For Na2TiMoO6 (R3), which biaxial strain in the (0001) plane brings the minimum direct gap to 3.297 eV? We accept a result within 0.004 eV. Calculations are done with HSEsol, using VASP. Geometry: relaxed with PBEsol before the calculations shown here. The available settings are -3, -1.5, 0, +1.5 and +3 %. No other values can be run.

Starting at 0 % gives 3.322 eV. The value is too high. We do not yet know the direction, so we try −3 %. This gives 3.381 eV.

The last two runs define a straight line. It meets the target at roughly +1.3 %. At +1.5 %, the nearest setting, we get 3.311 eV. A straight line through the last two runs reaches the target at about +2.4 %. The nearest available setting is +3 %. It gives 3.298 eV. This meets the target of 3.297 eV. The search took four runs.

The table lists all runs described above, in the order they were made.

| strain (%) | minimum direct gap (eV) |
|---|---|
| 0 | 3.322 |
| −3 | 3.381 |
| 1.5 | 3.311 |
| 3 | 3.298 |